The question is at which share of Ta replaced by Nb the density of TaAsO5 (Pnma) reaches 4.63 g/cm³, within 0.07 g/cm³. It is answered by SevenNet-0+D3(BJ) calculations in SevenNet 0.13.0. Only the settings 0, 25, 50, 75 and 100 % can be used for the runs.

A starting run at 100 % yields 3.61 g/cm³.

Too low a value was returned by the first run, made at an extreme setting. This left settings on a single side, of which 75 % was taken next. It gave 3.94 g/cm³.

About 23 % is obtained as a linear estimate from the last two runs. 25 % is the nearest setting available, and 4.62 g/cm³ is found there.

The target of 4.63 g/cm³ is reached within the tolerance. No further settings were tried.